## Search over thickness of a film with (110) faces for a target minimum direct gap in GaAlSb2 (I-42d)

This section determines the thickness of a film with (110) faces required for GaAlSb2 (I-42d) to reach a minimum direct gap of 1.420 eV within 0.020 eV. All runs were performed in the unnamed plane-wave code at the r2SCAN level. No settings other than 4.3, 8.7, 13 and 17.4 Å are accessible in the calculations.

The first setting tested was 4.3 Å, giving 1.689 eV. The first run was made at the extreme end of the available settings, and its result was too high. Only settings on one side therefore remain, and 8.7 Å was taken next. It gave 1.424 eV. The target of 1.420 eV is thereby met within the tolerance, and the search was stopped.